### Selecting from crystals that contain iron by mean nearest-neighbour distance

Among 13 crystals that contain iron, one with a mean nearest-neighbour distance within 0.020 Å of 1.716 Å is sought. Calculations with PET-OMAD-S in UPET are run for one candidate at a time. The mean atomic mass is already known for every candidate and is listed below.

```
candidate	structure	mean atomic mass (u)
FeNiB2	Pmc2_1	34.04
V2CrFe	Heusler	52.43
FePdSi4	R-3m	45.77
Y2FeCo3B4	C222	45.37
Zn13Fe	C2/m	64.70
NaFeAs	P4/nmm	51.25
TiVMnFe	P4mm	52.40
Mg2FeH6	Fm-3m	12.28
Nb2Fe2SbAs	P-4m2	82.36
Fe2Si3	P-4c2	39.19
FeSi2	fluorite	37.34
TaFeSb	half-Heusler	119.52
FeSb2	Pnnm	99.79
```

Among crystals that contain iron, a higher mean atomic mass has mostly gone with a larger mean nearest-neighbour distance in earlier results, and the search uses this as a guide.

The first candidate is Nb2Fe2SbAs, and its mean nearest-neighbour distance comes out as 2.492 Å.

That is too high, so a crystal with a lower mean atomic mass comes next: Mg2FeH6, with 12.28 u. It gives 1.705 Å.

With this result, the search has found its crystal.